**Screening crystals of three elements for a target formation energy**

Task: among 11 crystals of three elements, find one with a formation energy of -2.49 eV/atom ± 0.10 eV/atom. Each candidate is calculated separately with MACE-MPA-0+D3(BJ) in MACE. Table: volume per atom of each candidate, from earlier calculations.

```
candidate  structure  volume per atom (Å³)
Mg3ZnO4         C2/m                  9.47
KLiSe2      P6_3/mmc                 25.22
Al5InSb6        P31m                 29.77
TaNbP2          Imm2                 15.04
Ge2N2O        Cmc2_1                 13.78
YScO3           P3m1                 12.38
TiSiO4        I4_1md                  9.15
LuNbO4         P-4m2                 11.06
Mg3ZnO4        Pm-3m                  9.50
AlInO3           R3c                 10.32
ScInO3           R32                 12.41
```

In earlier results for crystals of three elements, volumes per atom and formation energies mostly rise together: a larger volume per atom, a higher formation energy. The selection follows this trend. The first candidate is Mg3ZnO4 (C2/m), with a formation energy of -2.60 eV/atom. Below the target. Next is AlInO3, whose volume per atom is larger at 10.32 Å³, with a result of -2.48 eV/atom. This crystal is the one sought, and the search ends here.